## Finding the strain along [1-100] under uniaxial stress that gives RbVBr3 (P6_3/mmc) a chosen transverse strain

For RbVBr3 (P6_3/mmc), what strain along [1-100] under uniaxial stress gives a transverse strain of −0.141 % within 0.030 %? Calculations with PBEsol, done in VASP 6.6.1, will tell us. Runs were not possible at arbitrary settings. We could use -1.5, -0.75, +0.75 and +1.5 % and no others.

To start, we try −0.75 %, which gives 0.171 %. The result so far is too high. Since a crystal that is stretched in one direction usually shrinks across it, the next setting should lie on the side that corrects this, so we ran +0.75 %, which gave −0.158 %. This meets the target within the tolerance, and the search stops here. All together, two runs were made. For exactly −0.141 %, interpolation between the runs points to roughly +0.672 %.